The task is to find the pressure that brings the volume per atom of CoNi5Ir2Si8 (Pm) to 12.624 Å³ within 0.020 Å³. To this end, calculations were performed with PBE in VASP 6.6.1. The runs are restricted to 0, 1.5, 3 and 6 GPa, and no other settings are available.

The initial run was made at 0 GPa and produced 12.828 Å³.

Because pressure lowers the volume per atom, a value that is too high indicates which side of the range to pursue. The run at 1.5 GPa was chosen on that basis and yields 12.723 Å³.

A linear estimate from the last two results places the target at about 2.9 GPa. The run was made at 3 GPa, the closest setting available, and yielded 12.623 Å³.

This lies within the tolerance of the target, and the search is concluded after three runs.